**Adjusting pressure to reach a chosen volume per atom in SrSnO3 (cubic perovskite)**

Target: a volume per atom of 13.012 Å³ for SrSnO3 (cubic perovskite), within 0.050 Å³. To get there, the pressure is changed and each run is calculated in VASP 6.6.1 with r2SCAN. Runs can be done only at 0, 4, 8 and 16 GPa.

Starting at 0 GPa, the calculation gives 13.453 Å³. So far the value is too high. Known from physics: pressure lowers the volume per atom. Next run uses 4 GPa and gives 13.151 Å³. Not yet at the target, though the trend is right. At 16 GPa the result is 12.423 Å³. A straight line through the last two runs reaches the target at about 6.3 GPa. The nearest available setting is 8 GPa, which gives 12.883 Å³. Search ends without a match. 4 GPa and 8 GPa are adjacent settings, and 13.012 Å³ falls between their results. Neither is within the tolerance. The nearer one is 8 GPa, with 12.883 Å³. Linear interpolation puts the target at about 6.1 GPa.

In the order they were carried out, the runs were as follows.

```
pressure (GPa)	volume per atom (Å³)
0	13.453
4	13.151
16	12.423
8	12.883
```